# Search among crystals that contain potassium for a target formation energy

Target: a formation energy of -2.61 eV/atom, within 0.08 eV/atom. Candidates: 12 crystals that contain potassium. Each is calculated in turn with MACE-MPA-0 in MACE. Earlier calculations give the mean nearest-neighbour distance for every candidate. The table lists them.

\begin{tabular}{lrr}
\hline
candidate & structure & mean nearest-neighbour distance (Å) \\
\hline
KLiO & P6\_3/mmc & 2.28 \\
K2NbBiO6 & R3 & 2.17 \\
K4ZnSeC & R3m & 2.72 \\
K5AuSb2 & R-3m & 3.25 \\
K3Nb3B2O12 & P-62m & 1.87 \\
KScRu2O6 & Amm2 & 2.06 \\
K2SrC2O6 & R-3m & 1.70 \\
KGaSeO & Pmm2 & 2.24 \\
KTiO3 & P4mm & 2.04 \\
KIn2AgSe4 & I-4 & 2.71 \\
KZr2BiO6 & Fm-3m & 2.26 \\
K3LiO2 & Pn-3m & 2.70 \\
\hline
\end{tabular}

Guide for the search: earlier results for crystals that contain potassium. In these, the formation energy is mostly higher where the mean nearest-neighbour distance is larger.

The search starts with K5AuSb2. The calculated formation energy is -0.48 eV/atom.

The last result is too high. A crystal with a smaller mean nearest-neighbour distance is next. This is K2NbBiO6, with a mean nearest-neighbour distance of 2.17 Å. It gives -1.94 eV/atom.

Too high. The next pick is K3Nb3B2O12, whose mean nearest-neighbour distance is smaller, at 1.87 Å. It gives -2.63 eV/atom.

This crystal is the one sought. The search ends after three runs.